Ti3Al2W3C4 (P3m1): strain along [0001] under uniaxial stress required for a target uniaxial stress

For Ti3Al2W3C4 (P3m1), the strain along [0001] under uniaxial stress giving a uniaxial stress of −5.203 GPa within 0.500 GPa is sought by calculation (r2SCAN, VASP). Runs can be set up at -1.6, -0.8, +0.8 and +1.6 %. Intermediate settings are not possible.

First run at +0.8 %: 2.559 GPa. With the value too high, −0.8 % is taken next, since more stretching needs more tensile stress. Obtained: −2.581 GPa.

A straight line through the last two runs reaches the target at about −1.62 %. Nearest available setting −1.6 %: −5.178 GPa. That meets the target: at −1.6 %, −5.178 GPa, after three runs.